I want to find the biaxial strain in the (110) plane at which ZnS (zinc blende) has a strain normal to the plane of −1.37 %, within 0.20 %. For this, I run PBEsol calculations in Quantum ESPRESSO 7.5. I can run the calculations only at the following settings: -2, -1, +1 and +2 %.

Run 1 is at −2 %. It gives 1.65 %. So far the value is too high. It is known that a crystal that is stretched in a plane usually gets thinner across it. I therefore choose −1 % as the next setting and obtain 0.80 %.

The linear estimate from the last two runs is about +1.6 %. The closest setting is +2 %. It gives −1.43 %. The result lies within the tolerance. I end the search after three runs.